A target maximum zone-centre phonon frequency without LO shift among crystals that contain lanthanum

The question is which of 8 crystals that contain lanthanum has a maximum zone-centre phonon frequency without LO shift of 623 cm⁻¹, to within 20 cm⁻¹. Candidates are calculated one after the other with PBEsol in VASP. The mean nearest-neighbour distance of every candidate is known from earlier calculations. The following table collects these values.

| candidate | mean nearest-neighbour distance (Å) |
|---|---|
| LaYAl2O6 (R32) | 1.983 |
| La2ScAlO6 (I4/m) | 2.030 |
| La3AlN (Pm-3m) | 2.721 |
| LaScO3 (P-3m1) | 2.215 |
| LaSc2S4Br (P4/mmm) | 2.559 |
| LaCuS2 (R-3m) | 2.292 |
| LaAlSi (I4_1md) | 2.703 |
| La2AlGaO6 (R-3) | 2.014 |

Earlier work on crystals that contain lanthanum links the mean nearest-neighbour distance to the maximum zone-centre phonon frequency without LO shift inversely. Where the mean nearest-neighbour distance is larger, the maximum zone-centre phonon frequency without LO shift mostly falls. This guides the selection.

1. The first candidate is La3AlN. Its maximum zone-centre phonon frequency without LO shift comes out as 324 cm⁻¹.
2. Since the result is too low, a candidate with a smaller mean nearest-neighbour distance is chosen. LaScO3 has a mean nearest-neighbour distance of 2.215 Å and gives 623 cm⁻¹.

This is the crystal that was looked for. No further candidate needs to be examined.